## The minimum direct gap of crystals of two elements: finding a match to a target

One at a time, 10 crystals of two elements are calculated with PBE in SIESTA until one has a minimum direct gap of 3.916 eV, within 0.100 eV. These calculations use structures previously relaxed with r2SCAN.

The table lists the known mean atomic mass of every candidate.

```
candidate    structure  mean atomic mass (u)
ZrO2            Pca2_1                  41.1
SnC           wurtzite                  65.4
SiO2            P3_221                  20.0
MgO        zinc blende                  20.2
Hf3N4            I-43d                  84.5
Ta2O5             Cmmm                  63.1
SiGe11              Cm                  68.9
YN           rock salt                  51.5
Si3Ge5            P3m1                  55.9
Sc2O3              R3m                  27.6
```

The choice is guided by earlier results for crystals of two elements: where the mean atomic mass is higher, values of minimum direct gap are mostly lower.

The first candidate is Ta2O5, with a minimum direct gap of 2.752 eV. Too low. Moving to a lower mean atomic mass, the next candidate is Si3Ge5 (55.9 u), which yields 0.460 eV. Against the rule of thumb, Si3Ge5 moved the result away from the target. The mean atomic mass alone does not decide, and the search continues. Since the value was too low, SiO2 was calculated next, as its mean atomic mass of 20.0 u was lower. The result was 6.389 eV. By a straight line through the last two points, the target lies at a mean atomic mass near 35.0 u. The closest candidate left, ZrO2 at 41.1 u, yields 3.904 eV. This is the crystal that was looked for, and the search ends.